Goal: find the pressure that brings the lattice parameter a of Ti7NiSi8 (Cm) to 9.860 Å, give or take 0.010 Å. Method: PET-OMat-S, code: UPET. The setup allows runs at 0, 4, 8, 12 and 16 GPa and at nothing in between.

At 0 GPa the result is 9.900 Å.
Our last value was too high, and since pressure usually shortens the lattice parameters, we know where to look next. The run at 8 GPa gives 9.767 Å.
From the last two runs, a straight line predicts the target at roughly 2.4 GPa. The nearest setting on offer is 4 GPa. It yields 9.827 Å.
Between the neighbouring settings 0 GPa and 4 GPa the result passes through 9.860 Å, but neither run lands within the tolerance. The nearest is 4 GPa with 9.827 Å. A straight line between the two results puts the crossing at about 2.2 GPa. No setting is found.